Among 9 single layers that contain sulfur, we looked for one with an effective hole mass of 0.6 mₑ, allowing 0.1 mₑ, and evaluated the candidates one by one with PBEsol in VASP 6.6.1.

From earlier calculations, the candidates have the following values of band gap.

```
candidate      band gap (eV)
Hf2SnS5O                1.09
CdBiS2Cl                1.26
Sb2SeS2                 0.81
HgSbS3                  1.25
Pb2SeSO6                3.59
AlGa3In4Se2S6           2.05
W2MoTeSe2S3             1.61
Ta2BiPS4O4              2.30
B6Se2C3S                0.85
```

The choice is guided by earlier results for single layers that contain sulfur, in which a larger band gap mostly came with a larger effective hole mass. The first candidate is CdBiS2Cl, whose effective hole mass comes out as 0.4 mₑ. Since the result is too low, we chose W2MoTeSe2S3, whose band gap is larger at 1.61 eV, and obtained 0.5 mₑ. The result falls within the tolerance, so this is the crystal the search was looking for.